Target: a mean nearest-neighbour distance of 2.169 Å for KNbO3 (cubic perovskite), within 0.001 Å. To get there, the biaxial strain in the (001) plane is changed and each run is calculated in GPAW 26.7.0 with PBEsol. Calculations are limited to 0, +1, +2 and +3 %.

The first setting tried is 0 %, which gives 2.155 Å.
Stretching a crystal usually moves its atoms apart. With the value too low, that points to +2 % as the next setting. Result: 2.169 Å.
Target reached, and the search ends after two runs.